### Finding the right pressure for a target Fermi velocity of Fe3Si (Fm-3m)

Using WC in FLEUR, we search for the pressure that gives Fe3Si (Fm-3m) a Fermi velocity of 1.688 ×10⁵ m/s, within a tolerance of 0.030 ×10⁵ m/s. For the structures, we relied on a prior relaxation with PBE. Only the settings 0, 5, 10 and 20 GPa can actually be computed here.

Our first calculation is at 0 GPa, and it gives 2.334 ×10⁵ m/s. We started at the edge of the range and landed too high. From here the search can only go one way, so we try 10 GPa. This gives 1.901 ×10⁵ m/s.

Still short of the target, so we push on to 20 GPa, which gives 1.701 ×10⁵ m/s. That meets the target, so we stop after three runs.